For Si3GeO8 (C2/m), the task is to find the biaxial strain in the (100) plane at which the mean nearest-neighbour distance comes to 1.797 Å, give or take 0.002 Å. The runs were done with PET-OMAD-S in UPET 0.3.1. Since the calculations can only be done at -1, 0, +1 and +2 %, the question really comes down to which of these settings gets closest.

I started at 0 %, which gives 1.778 Å. The current result is too low, and stretching a crystal usually moves its atoms apart. Putting those two together, the next setting to try was +1 %. It gave 1.788 Å. If the value changed linearly, the target would be reached near +1.9 %. So the next run is at +2 %, the nearest setting available, giving 1.798 Å. This result is within the tolerance, which ends the search.

Here are the same runs again as a table, in the order they were done.

```
strain (%),mean nearest-neighbour distance (Å)
0,1.778
1,1.788
2,1.798
```